This search looks for the strain along [0001] under uniaxial stress at which the uniaxial stress of Si11Ge3 (R3m) comes to 0.759 GPa, within 0.200 GPa. Each run uses PBEsol in Quantum ESPRESSO. Only the values -1, -0.5, +0.5 and +1 % can be sampled in the calculations.

At -0.5 %, the first run gives -0.911 GPa. The value so far is too low. We know that more stretching needs more tensile stress. The next run therefore used +1 %. It gave 1.613 GPa.

From a straight line through the last two points, the target lies at about +0.49 %. The run at +0.5 % gives 0.779 GPa. This value is close enough to the target. The search is complete after three runs.

All runs described above are listed below in the order they were made.

| strain (%) | uniaxial stress (GPa) |
|---|---|
| -0.5 | -0.911 |
| 1 | 1.613 |
| 0.5 | 0.779 |